We search for the biaxial strain in the (0001) plane that brings the mean nearest-neighbour distance of ScAlN2 (R-3m) to 2.118 Å, within 0.002 Å, using LDA calculations in VASP 6.6.1. Only the settings -1, 0, +1 and +2 % are accessible to the calculations.

We start at 0 % and obtain 2.105 Å. The current value is too low, and stretching a crystal usually moves its atoms apart. The search therefore moves to +2 %, which yields 2.130 Å.

A linear estimate from the last two runs gives about +1.0 %. The closest setting available is +1 %, which yields 2.118 Å. The result is within tolerance, which ends the search after three runs.